K2Na2I2O (I4/mmm): solving for the pressure that yields a given band gap

We want to find the pressure at which K2Na2I2O (I4/mmm) has a band gap of 1.360 eV, give or take 0.007 eV. The runs use LDA in Quantum ESPRESSO. Structure relaxation was done in an earlier step, using PBEsol. The settings available for a run are 0, 1, 2 and 4 GPa, and nothing in between.

Our first setting is 2 GPa, which gives 1.407 eV. We are above the target, but one run does not give us a slope. At 4 GPa, the next run gives 1.464 eV.

The last two results, joined by a straight line, point to about 0.4 GPa. Running at the nearest available setting, 0 GPa, gives 1.342 eV. From the last two runs, a linear estimate lands at about 0.6 GPa. The closest setting we have is 1 GPa. There the value is 1.376 eV. Neither 0 GPa nor 1 GPa gives a result within the tolerance, although the target 1.360 eV lies between them and no setting sits in between. We report 1 GPa as the closest, with 1.376 eV. Drawing a straight line between the two results suggests the target would be reached near 0.5 GPa.